Target for this search: a lattice parameter c of 7.423 Å for Cu5Au5Sn2 (P2), within 0.009 Å, set by choosing the pressure. The runs are done with r2SCAN in the unnamed plane-wave code. At present, the calculations can be carried out at 0, 2.5, 5, 7.5 and 10 GPa only.

The first run, at 2.5 GPa, gives 7.441 Å. So far the result is too high. It is known that pressure usually shortens the lattice parameters. Following this, the search moves to 7.5 GPa and obtains 7.359 Å. The target lies between the results at 2.5 GPa and 7.5 GPa, so the next run is at 5 GPa, in between. It gives 7.398 Å. The search ends without a setting that meets the tolerance. Results for the neighbouring settings 2.5 GPa and 5 GPa bracket 7.423 Å, yet both miss it. Closest is 2.5 GPa, with 7.441 Å, and linear interpolation places the target near 3.5 GPa.